Among 12 crystals that contain platinum, the workflow searches for one with an elastic constant C12 of 27.8 GPa within 6.0 GPa. The elastic constant C12 is obtained from CHGNet 0.3.0 calculations in the chgnet package, one candidate at a time. Previous calculations have determined the mean nearest-neighbour distance of each candidate. These values are collected in the table below.

| candidate | structure | mean nearest-neighbour distance (Å) |
|---|---|---|
| RbKPt2O3 | R-3m | 2.2945 |
| ZnPt3 | Cu3Au type | 2.7815 |
| ScPt | CsCl type | 2.8622 |
| MnPt3 | Cu3Au type | 2.7826 |
| LiGa2Pt | Heusler | 2.6736 |
| AlPt | CsCl type | 2.6763 |
| PtSn2 | fluorite | 2.8221 |
| AuPt | P4/mmm | 2.7971 |
| Pt3Pb | Cu3Au type | 2.9223 |
| MnPtSb | half-Heusler | 2.7106 |
| PtTeS | F-43m | 2.5218 |
| HfPt | CsCl type | 2.8843 |

In earlier results for crystals that contain platinum, the elastic constant C12 mostly rises with the mean nearest-neighbour distance, so that a larger mean nearest-neighbour distance goes with a higher elastic constant C12. The candidates are chosen accordingly.

Starting with MnPtSb, the calculated elastic constant C12 is 82.7 GPa.

Since the value is too high, a candidate with a smaller mean nearest-neighbour distance is chosen next. This is PtTeS, whose mean nearest-neighbour distance is 2.5218 Å, and its result is 24.5 GPa.

The search is complete after two runs, because this crystal matches the target within the tolerance.